### Search for a target minimum direct gap among crystals that contain magnesium

Which of 15 crystals that contain magnesium has a minimum direct gap of 3.779 eV, within 0.200 eV? The minimum direct gap is calculated for one candidate at a time with G0W0@PBEsol in VASP. Before these calculations, the structures were relaxed with PBEsol.

Known values of mean atomic mass for the candidates are as follows.

```
candidate	mean atomic mass (u)
MgO (rock salt)	20
MgZnSe2 (P3m1)	62
LiMgN (half-Heusler)	15
MgC2 (C2/c)	16
MgCdHgSe3 (P3m1)	96
MgO (P6_3/mmc)	20
BaMg2P2 (P-3m1)	50
CsMgF3 (cubic perovskite)	43
Cs2MgH2F2 (I4/mmm)	47
MgPbSe2 (R-3m)	97
LiMgP (half-Heusler)	21
MgSe (NiAs type)	52
MgZnO2 (Pmmn)	30
MgZn2O3 (R3)	34
MgZnO2 (Pmm2)	30
```

Earlier results for crystals that contain magnesium show that those with a higher mean atomic mass mostly have a smaller minimum direct gap, which guides the choice of candidates. For MgCdHgSe3, the first candidate, the minimum direct gap comes out as 0.762 eV. To raise the result, MgZnSe2, with a lower mean atomic mass of 62 u, is calculated next: 2.821 eV. The last two results, joined by a straight line, point to a mean atomic mass near 46 u. Among those left, Cs2MgH2F2 at 47 u is closest, and it gives 6.234 eV. From the last two results, a linear estimate gives a mean atomic mass of about 58 u. The closest candidate left is MgSe (52 u), which gives 3.672 eV. This crystal is therefore the one sought, and the search ends.